Matching a target mean nearest-neighbour distance within a set of crystals that contain silver

Among 11 crystals that contain silver, one with a mean nearest-neighbour distance of 2.255 Å ± 0.030 Å is sought. Each candidate is calculated in turn, using r2SCAN+D4 in the unnamed plane-wave code. Known mean atomic mass for all candidates:

| candidate | structure | mean atomic mass (u) |
|---|---|---|
| CuAgBr2 | P-4m2 | 83 |
| AgBiSeS | P2/m | 107 |
| GaAgO2 | P3m1 | 52 |
| LiAgBi2O6 | R3 | 63 |
| Zn2AlAgSO3 | Cm | 43 |
| NaAl3Ag2O6 | C2/m | 35 |
| Ga2AgAsSe2 | I-4m2 | 80 |
| Ag2S3 | Fdd2 | 62 |
| AgSbSeS | R3m | 85 |
| AgAuO | Cmme | 107 |
| Cu3AgBr4 | P-43m | 77 |

The choice relies on earlier results for crystals that contain silver: where the mean atomic mass is higher, the mean nearest-neighbour distance is mostly larger.

1. Candidate 1, Cu3AgBr4: mean nearest-neighbour distance 2.476 Å.
2. Too high. Next is Ag2S3, with the lower mean atomic mass of 62 u, giving 2.237 Å.

This crystal is the one sought. Search complete.